For VCrS4 (P-6m2), we search for the biaxial strain in the (0001) plane that brings the in-plane stress to −4.030 GPa within 0.400 GPa. Each run is a PBE+D3(BJ) calculation in GPAW. We can run the calculation at -1.5, -0.75, +0.75 and +1.5 %, and at no other setting.

A first run at +0.75 % yields 1.692 GPa. The result so far is too high, and more stretching needs more tensile stress. On that basis the search continues with −0.75 %, which returns −1.940 GPa. A linear estimate from the last two runs puts the target near −1.61 %. We run at −1.5 %, the closest setting available, and get −3.890 GPa. Since this is within the tolerance, we stop here.